The strain normal to the plane of NaRhO2 (R-3m) should come to -2.421 % (tolerance 0.300 %). The biaxial strain in the (0001) plane is varied, and each setting is calculated with PBEsol in SIESTA. We can set up runs at -3, -1.5, +1.5 and +3 % and at no other setting.

Starting at +1.5 %, the calculation gives -1.295 %.

Current value too high. As a crystal that is stretched in a plane usually gets thinner across it, +3 % is the setting to try now. It gives -2.506 %.

Target reached, and the search ends after two runs.